Which of 10 crystals that contain indium has a transverse speed of sound of 2.1 km/s, within 0.1 km/s, is determined by calculating the transverse speed of sound for one candidate at a time with PET-MAD-S 1.6 in UPET 0.3.1.

Listed below is the mean nearest-neighbour distance of every candidate, as known from earlier calculations.

| candidate | structure | mean nearest-neighbour distance (Å) |
|---|---|---|
| LuScInN3 | I4mm | 2.2677 |
| InAg7Au2Sn2 | Amm2 | 2.9127 |
| In6PN5 | P3m1 | 2.1882 |
| Li3In | Fm-3m | 2.8775 |
| In2AsN | P-4m2 | 2.3287 |
| In5As4P | I-4m2 | 2.6192 |
| ScAlIn2N4 | Cm | 2.0077 |
| Al3Ga2InP5N | Cm | 2.2299 |
| Ga4In4Sb7As | Pm | 2.6840 |
| Al3In | I4/mmm | 2.9508 |

For crystals that contain indium, earlier results indicate that the transverse speed of sound is mostly lower where the mean nearest-neighbour distance is larger. Candidates are chosen accordingly.

For ScAlIn2N4, the first candidate, a transverse speed of sound of 3.4 km/s is obtained.

As the last value lies above the target, In5As4P, with a larger mean nearest-neighbour distance of 2.6192 Å, follows. It yields 2.1 km/s.

The target of 2.1 km/s is met, so this is the crystal that was looked for.